**On the thickness of a hydrogen-capped film with (10-10) faces required for a given minimum direct gap of SiC (wurtzite)**

Calculations with PBE, performed in Quantum ESPRESSO, are used to determine the thickness of a hydrogen-capped film with (10-10) faces at which SiC (wurtzite) attains a minimum direct gap of 3.51 eV, to within 0.03 eV. Prior to these calculations, all structures were relaxed with PBEsol. The set of settings at which calculations were possible is limited to 5.3, 8, 10.7 and 13.3 Å.

A first run is made at 8 Å, giving 3.19 eV.

The value lies below the target. To establish the direction in which to proceed, a second run is made at 10.7 Å, with the result 3.04 eV.

This step proved to be in the wrong direction, and the next calculation is made on the other side, at 5.3 Å. The value obtained is 3.52 eV.

This lies within the tolerance around the target of 3.51 eV, and the search ends after three runs.